The search determines the pressure at which the minimum optical phonon frequency of HfB2 (P6/mmm) reaches 452.02 cm⁻¹ to within 1.00 cm⁻¹, using r2SCAN calculations in the unnamed plane-wave code. Values exist only at 0, 2.5, 5, 7.5 and 10 GPa, with no intermediate settings.

A first calculation at 7.5 GPa yields 464.36 cm⁻¹. This is too high, and the direction is not yet known, so a second run is made at 10 GPa, giving 469.98 cm⁻¹.

A linear estimate places the target at about 2.0 GPa. The run at the nearest setting, 2.5 GPa, yields 452.61 cm⁻¹. The result matches the target of 452.02 cm⁻¹ within the tolerance, so the search ends after three runs.

The following table lists all runs in chronological order.

| pressure (GPa) | min. optical phonon at Γ (cm⁻¹) |
|---|---|
| 7.5 | 464.36 |
| 10 | 469.98 |
| 2.5 | 452.61 |